Biaxial strain in the (001) plane as a control on the strain normal to the plane of NaMgAs (P4/nmm)

For NaMgAs (P4/nmm), the goal is a strain normal to the plane of 1.39 % within 0.10 %, and the biaxial strain in the (001) plane that gives it is sought through PBE calculations in GPAW. The available settings were limited to -2.4, -1.2, +1.2 and +2.4 %.

The first run, at -1.2 %, gives 0.71 %. The value so far is too low. Since a crystal that is stretched in a plane usually gets thinner across it, the next setting is -2.4 %, which gives 1.40 %. This is within the tolerance, and the search ends after two runs.